Locating the biaxial strain in the (001) plane at which AlGa2N3 (Cmc2_1) attains a given band gap

A series of GLLB-SC calculations in GPAW was undertaken to establish the biaxial strain in the (001) plane at which the band gap of AlGa2N3 (Cmc2_1) lies within 0.006 eV of 4.285 eV. Prior to these calculations, the crystal structures had been relaxed with PBEsol. Runs are possible at -2.4, -1.6, -0.8 and 0 % and at no other settings.

The initial run was made at 0 % and produced 4.229 eV. The starting setting was the most extreme one available. Its value fell short of the target. Settings on the far side do not exist, so the search moved the other way. With -1.6 %, the value is 4.324 eV. A straight line through the last two runs reaches the target at about -0.94 %. The nearest available setting is -0.8 %, which gave 4.284 eV. The tolerance is met, and the search is accordingly closed.